**Protocol: the thickness of a film with (010) faces needed for a target minimum direct gap of MgSiN2 (Pna2_1)**

The question is at which thickness of a film with (010) faces the minimum direct gap of MgSiN2 (Pna2_1) reaches 3.153 eV, within 0.010 eV. I answer it with LDA calculations in SIESTA. The crystal structures were relaxed beforehand with PBE. The set of settings I can compute is fixed to 6.5, 9.7, 13 and 16.2 Å, and no other setting can be checked.

The first run, at 16.2 Å, gives 3.285 eV. Because the starting setting was already at the edge of the range and its result was too high, the search can only move in one direction. I take 13 Å and obtain 3.245 eV.

The last change was correct in direction but insufficient. The run at 6.5 Å gives 3.031 eV. With the target between the values at 6.5 Å and 13 Å, the next run is at 9.7 Å. It yields 3.154 eV. With this the target is met, and I close the search after four runs.